Here the question is which of 11 crystals that contain tungsten reaches a Young's modulus of 116.13 GPa, within 2.00 GPa. We answer it by calculating one candidate after another with rVV10 in the unnamed plane-wave code.

The table below collects the formation energy of every candidate, taken from earlier calculations.

\begin{tabular}{lrr}
\hline
candidate & structure & formation energy (eV/atom) \\
\hline
TaWS4 & P-6m2 & -1.01 \\
NbWSe4 & P-6m2 & -0.62 \\
WTe2 & R3m & 0.03 \\
W4Te5S3 & Cm & -0.29 \\
WMoSe6 & Amm2 & 0.02 \\
NbWS4 & P-6m2 & -1.02 \\
WMoO6 & Pm & -2.18 \\
WMo3Te8 & Pmm2 & -0.13 \\
CrW2MoO12 & Cm & -2.07 \\
W3MoS8 & P-6m2 & -0.92 \\
Ag2WSe4 & I-42m & -0.15 \\
\hline
\end{tabular}

The search draws on a trend among crystals that contain tungsten: in earlier results, those with a higher formation energy mostly show a lower Young's modulus.

We begin with W3MoS8 and obtain 94.38 GPa. Since the value is too low, the search moves to CrW2MoO12, whose formation energy is lower at -2.07 eV/atom. Its result is 101.83 GPa. That is too low, so the next candidate has a lower formation energy: WMoO6, at -2.18 eV/atom. It gives 116.75 GPa. The search therefore ends with this crystal, after three runs.